How to find the pressure that gives TiCu (P4/nmm) a wanted change in volume per atom

Using PBE in VASP, we calculate the change in volume per atom of TiCu (P4/nmm) at several settings of the pressure, looking for the one that gives -5.42 % within 0.20 %. Runs are available at 2, 4, 6 and 8 GPa and at no other settings.

Starting at 2 GPa, the calculation returns -1.47 %.

The value from the first run, made at the end of the range, is too high. The remaining settings all lie on one side, so 4 GPa comes next. It yields -2.84 %.

A straight line through the last two runs reaches the target at about 7.8 GPa. The nearest available setting is 8 GPa, which gives -5.30 %.

We are now close enough to the target of -5.42 %, and the search is complete after three runs.